At which biaxial strain in the (100) plane does the density of states near the Fermi level of VSnSe2S2 (Pm) come to 0.52 states/eV per atom, within 0.01 states/eV per atom? The question was answered with LDA calculations carried out in GPAW 26.7.0. Before these calculations, all structures were relaxed with rev-vdW-DF2. Runs are available at 0, +1.5, +3 and +4.5 % and at no other settings, which means the setting in question can only be one of these.

At 0 %, the first value obtained is 0.50 states/eV per atom. With the first run placed at an extreme setting and its result too low, the remaining choices all lay on one side of it. The search therefore continued with +1.5 %, and the result there was 0.52 states/eV per atom. This lies within the tolerance, so the search ends here after two runs.